**Determination of the strain along [110] under uniaxial stress that gives TiAlIrRu (P4mm) the required density**

The aim is to find the strain along [110] under uniaxial stress at which the density of TiAlIrRu (P4mm) reaches 10.995 g/cm³, within 0.008 g/cm³. This is determined by calculations with PBEsol in GPAW. Runs can be carried out at -1, 0, +1 and +2 % only.

At 0 %, the starting point, the calculation returns 11.051 g/cm³.

At this stage the result is too high. It is known that stretching a crystal usually lowers its density. The search therefore moves to +1 %, where the calculated value is 10.995 g/cm³. The result matches the target within the tolerance, and the workflow stops after two runs.